For Cd3Te2Se (C2), which biaxial strain in the (001) plane gives a mean nearest-neighbour distance of 2.7623 Å, within 0.0020 Å? Each run is a PET-OMAD-S calculation in UPET. Only the following settings are available: -1.5, 0, +1.5 and +3 %.

A first calculation at -1.5 % yields 2.7377 Å. Because stretching a crystal usually moves its atoms apart and the current value is too low, the next setting to try is 0 %. This yields 2.7511 Å.

The last two runs define a straight line. It hits the target near +1.3 %. The run at +1.5 %, the nearest setting, gives 2.7631 Å. The tolerance is met. The search stops here.